# Matching a wanted elastic constant C13 within a set of crystals that contain iodine

Among 12 crystals that contain iodine, one with an elastic constant C13 of 6 GPa, within 1 GPa, is sought. Calculations with LDA in CP2K are run one candidate at a time. The volume per atom of every candidate is known from earlier calculations. We list them below.

\begin{tabular}{lrr}
\hline
candidate & structure & volume per atom (Å³) \\
\hline
PTeI & P3m1 & 28.4 \\
AgSbI4 & P3m1 & 32.6 \\
CdPbI4 & P3m1 & 36.5 \\
BiI3 & P-31m & 40.6 \\
CuI2 & P4\_2/nmc & 30.6 \\
LaSc2S4I & P4/mmm & 29.0 \\
RbKIBr & R3m & 38.7 \\
GeBi2I2 & R-3m & 32.5 \\
CuI2 & P4/mmm & 36.8 \\
ScI3 & P-31m & 35.4 \\
CdHgI4 & P-4m2 & 38.4 \\
SbI3 & P-31m & 39.1 \\
\hline
\end{tabular}

Among crystals that contain iodine, a larger volume per atom mostly goes with a lower elastic constant C13. This follows from earlier results and guides the search.

CdPbI4 is the first candidate. It gives 10 GPa.

Since the value is too high, we move to a larger volume per atom. The candidate is CdHgI4 (38.4 Å³), which gives 13 GPa.

CdHgI4 does not follow the rule of thumb. Its result lies further from the target, which shows that the volume per atom is not all that counts. The search continues. Since the value is too high, we move to a larger volume per atom. The candidate is BiI3 (40.6 Å³), which gives 6 GPa.

This crystal is the one we looked for. The search ends here.